The objective is a mean nearest-neighbour distance of 2.378 Å for Zn3HgS4 (P3m1), to within 0.001 Å, by adjusting the biaxial strain in the (0001) plane. Each run is a PET-OMat-S calculation in UPET. Only the following settings can be evaluated: -1.5, -0.75, 0, +0.75 and +1.5 %.

A first calculation at −1.5 % yields 2.373 Å.

With the result too low, the next setting is chosen on the side indicated by physics: stretching a crystal usually moves its atoms apart. The run at 0 % returns 2.381 Å.

A straight line through the last two runs reaches the target at about −0.56 %. The nearest available setting is −0.75 %, which gives 2.377 Å.

The result is close enough to the target, and the search stops after three runs.

For reference, the complete set of runs is tabulated below in the sequence in which they were carried out.

```
strain (%)	mean nearest-neighbour distance (Å)
-1.5	2.373
0	2.381
-0.75	2.377
```